This search targets an electron affinity of 0.93 eV (within 0.20 eV) among 13 films that contain fluorine. I calculate candidates one by one with PBE in Quantum ESPRESSO 7.5.

The table gives the mean nearest-neighbour distance of every candidate, as obtained in earlier calculations.

\begin{tabular}{lrrr}
\hline
candidate & crystal structure & film & mean nearest-neighbour distance (Å) \\
\hline
Si4F(111) & – & 13 Å, H-capped, F at the surface & 2.068 \\
BaCa2F6(010) & Immm & 8.7 Å & 2.419 \\
Li2HfF6(11-20) & P-31m & 10.1 Å & 1.930 \\
RbF(001) & rock salt & 11.5 Å & 2.820 \\
MgZnF4(100) & P-42\_1m & 7.1 Å & 1.975 \\
CaF2(111) & fluorite & 12.7 Å & 2.374 \\
CsRbGeF6(110) & F-43m & 12.7 Å & 2.104 \\
CsKF2(110) & P4/mmm & 5.8 Å & 2.729 \\
Cs2TlFeF6(110) & Fm-3m & 13.3 Å & 2.239 \\
Sr2MgZnP2F2(100) & – & 8 Å, Mg at the surface & 2.411 \\
CdF2(110) & fluorite & 7.7 Å & 2.311 \\
Rb2LiFeF6(11-20) & P-3m1 & 6.1 Å & 2.085 \\
KCaCO3F(11-20) & P-6m2 & 12.9 Å & 1.779 \\
\hline
\end{tabular}

Earlier results for films that contain fluorine show that those with a larger mean nearest-neighbour distance mostly have a smaller electron affinity. I use this trend to guide the choice of the next candidate. I start with Cs2TlFeF6(110), whose electron affinity comes out as 4.23 eV. Too high. A crystal with a larger mean nearest-neighbour distance comes next, namely RbF(001) at 2.820 Å, which gives 0.82 eV. The value agrees with 0.93 eV within the tolerance, so this crystal is the answer to the search.